For LiGaO2 (R-3m), we look for the share of Ga replaced by Al giving a mean nearest-neighbour distance of 2.001 Å, accepting results within 0.004 Å. The calculations use MACE-MPA-0 in MACE 0.3.16. The permitted settings are fixed at 0, 33.3, 66.7 and 100 %, and no other values can be requested.

A first calculation at 100 % returns 1.981 Å.
With the first run at the limit of the range giving too low a value, the remaining settings all lie on one side of it. Of these, 33.3 % is taken next. The result is 2.000 Å.
This lies within the tolerance, so the search ends.